**Finding the strain along [111] under uniaxial stress that gives GaP (zinc blende) a chosen minimum optical phonon frequency**

We want to find the strain along [111] under uniaxial stress at which GaP (zinc blende) has a minimum optical phonon frequency of 345.0 cm⁻¹, give or take 0.7 cm⁻¹. To get there we run PBEsol calculations in VASP. The settings we can run are -2, -1, +1 and +2 %, and those are the only ones available to us.

A first run at +1 % gives 351.2 cm⁻¹. The value is above the target, and one point doesn't show us the direction. A second run at −1 % gives 358.3 cm⁻¹.

Putting a straight line through the last two results puts the target at roughly +2.7 %. The closest setting is +2 %, and there we get 345.0 cm⁻¹. Close enough, so no further runs are needed.